Finding the biaxial strain in the (001) plane that sets the mean nearest-neighbour distance of TaNb2CoRu8 (Cm)

The goal is a mean nearest-neighbour distance of 2.6828 Å for TaNb2CoRu8 (Cm), within 0.0010 Å. We vary the biaxial strain in the (001) plane and calculate with r2SCAN in VASP. Calculations are available only at -1.5, -1, -0.5 and 0 %.

The first run, at 0 %, gives 2.6972 Å.
The current result is too high. It is known that stretching a crystal usually moves its atoms apart. The search therefore moves to -1 %, which gives 2.6828 Å.
This is within the tolerance of the target, so the search stops.